To find a density of states near the Fermi level of 0.96 states/eV per atom, within 0.07 states/eV per atom, among 10 films that contain lanthanum, we calculate the density of states near the Fermi level of single candidates in turn, with LDA in VASP. Earlier calculations have already provided the mean nearest-neighbour distance for all candidates. They are collected in the following table.

| candidate | crystal structure | film | mean nearest-neighbour distance (Å) |
|---|---|---|---|
| LaDyZnCd(110) | F-43m | 5.2 Å | 2.955 |
| LaNiBN(100) | P4/nmm | 7.4 Å | 1.831 |
| La2NiSi3(11-20) | P-6m2 | 6.0 Å | 2.523 |
| La3Sc(0001) | P6_3/mmc | 5.7 Å | 3.246 |
| LaGa3Pd(100) | I-4m2 | 8.5 Å | 2.585 |
| LaPd2Sb2(100) | P4/nmm | 6.9 Å | 2.716 |
| LaMgSi(110) | I4_1md | 6.1 Å | 2.736 |
| SrLa2Mg3Sc3Cd3(110) | – | 8 Å, La at the surface | 3.032 |
| La2CeTe3(110) | – | 8 Å, La at the surface | 3.225 |
| LaY(11-20) | WC type | 5.3 Å | 3.335 |

A useful guide comes from earlier results for films that contain lanthanum. Those with a larger mean nearest-neighbour distance mostly have a higher density of states near the Fermi level, so we pick candidates with this in mind. First we calculate La3Sc(0001) and find 1.72 states/eV per atom. Too high, then, and so the next candidate should have a smaller mean nearest-neighbour distance. We take LaDyZnCd(110) (2.955 Å) and find 3.26 states/eV per atom. The result for LaDyZnCd(110) moved away from the target, against the rule of thumb, so the mean nearest-neighbour distance is not all that counts. We continue the search. Since we are above the target, we choose a crystal with a smaller mean nearest-neighbour distance. La2NiSi3(11-20), at 2.523 Å, gives 0.94 states/eV per atom. That is close enough to the target of 0.96 states/eV per atom, so this crystal is our answer.